ZnSiO3 (Cm): which biaxial strain in the (001) plane gives a volume per atom of 10.083 Å³, to within 0.030 Å³? Calculations with PBEsol in VASP 6.6.1 should answer this. We are restricted to -2, -1, 0, +1 and +2 %. Any other setting cannot be run.

Run 1, at 0 %, gives 9.949 Å³. As the value is too low and stretching a crystal usually gives it more volume, the search moves to +1 %. This gives 10.088 Å³.

That meets the target of 10.083 Å³ within tolerance. No further runs needed. For exactly 10.083 Å³, interpolation between the runs gives a setting of about +0.96 %.